Crystals of four elements with a chosen effective electron mass

Question: which of 14 crystals of four elements has an effective electron mass of 0.76 mₑ, within 0.02 mₑ? The effective electron mass is calculated with revTPSS in VASP 6.6.1, one candidate at a time.

The table lists the band gap of each candidate. The values come from earlier calculations.

| candidate | structure | band gap (eV) |
|---|---|---|
| LaYAl2O6 | Imm2 | 4.090 |
| RbPbI2Br | Pmmm | 2.340 |
| MgPbTeSe | P3m1 | 1.096 |
| HfSnPb2O6 | P4/mmm | 2.439 |
| Nb2Fe2SbAs | P-4m2 | 0.487 |
| Nb4Fe4SbAs3 | P-43m | 0.526 |
| Nb2Co2SiGe | P-4m2 | 0.997 |
| HfSiSn2O8 | Cmmm | 2.161 |
| Cs2CdSe2O6 | R-3m | 3.923 |
| SrCaTeS | R3m | 1.564 |
| Nb4Co4SiGe3 | P-43m | 1.091 |
| KScZr2O6 | Amm2 | 3.521 |
| LaLuAl2O6 | Imm2 | 4.357 |
| Cs2TaNbO6 | Fm-3m | 1.609 |

For crystals of four elements, a larger band gap mostly goes with a larger effective electron mass. We use this to pick the next candidate.

Start with Nb2Fe2SbAs. Result: 0.28 mₑ.

The value falls short. The choice moves to a larger band gap: RbPbI2Br, at 2.340 eV. It gives 0.52 mₑ.

A straight line through the last two results puts the target at a band gap of about 4.193 eV. Of the candidates left, LaYAl2O6 comes nearest, at 4.090 eV. It gives 0.72 mₑ.

The last result is too low. So a crystal with a larger band gap is next: LaLuAl2O6, with 4.357 eV. It gives 0.76 mₑ.

The tolerance is met, so this is the crystal we wanted.